This page records a search for the biaxial strain in the (001) plane at which the volume per atom of Sr2RuO4 (I4/mmm) comes to 12.7 Å³, with a tolerance of 0.1 Å³. All runs use PBEsol in Quantum ESPRESSO. The runs are restricted to -4.5, -3, -1.5 and 0 %. No other settings can be used.

The search begins with a run at -1.5 %, giving 13.0 Å³. The value so far is too high. Since stretching a crystal usually gives it more volume, the next run moves to -4.5 %, which gives 12.4 Å³. From a straight line through the last two runs, the target should lie near -3.0 %. A run at -3 %, the nearest setting on offer, gives 12.7 Å³. That is within the tolerance, and the search is complete.